**Screening films with (010) faces by electron affinity**

Target: an electron affinity of 2.84 eV, within 0.10 eV. Candidates: 12 films with (010) faces. Method: PBEsol in ABINIT, one calculation per candidate.

Here is the band gap for each candidate, taken from earlier calculations.

| candidate | crystal structure | film | band gap (eV) |
|---|---|---|---|
| Ge2SiN4(010) | P2_1/m | 4.6 Å | 0.531 |
| GaAl3N4(010) | Cm | 6.3 Å | 2.540 |
| YSc2In2N5(010) | Immm | 9.3 Å | 1.375 |
| AlBN2(010) | Cm | 8.2 Å | 2.041 |
| Y2Si2O7(010) | P2_1/c | 16.2 Å | 4.258 |
| AlGa2InP4(010) | Cm | 9.8 Å | 1.511 |
| CaH2(010) | Pnma | 5.3 Å | 3.159 |
| Al2GaP3(010) | Imm2 | 11.6 Å | 1.162 |
| Si5Sn(010) | Imm2 | 17.8 Å, H-capped | 0.415 |
| Ga3InP4(010) | Cm | 3.9 Å | 1.758 |
| AlGa2As2P(010) | Cm | 7.9 Å | 1.032 |
| Al4GaAsP4(010) | Cm | 5.8 Å | 0.343 |

Earlier results for films with (010) faces show that those with a larger band gap mostly have a smaller electron affinity, which helps guide the choice.

Candidate one is Ge2SiN4(010), and it gives 5.53 eV. The result is above the target. Moving to a larger band gap, we try CaH2(010) (3.159 eV), which gives 1.15 eV. Using a linear estimate, a band gap of about 2.145 eV should hit the target. The best match left is AlBN2(010), with 2.041 eV, and its result is 2.78 eV. That is a match, which ends the search after three runs.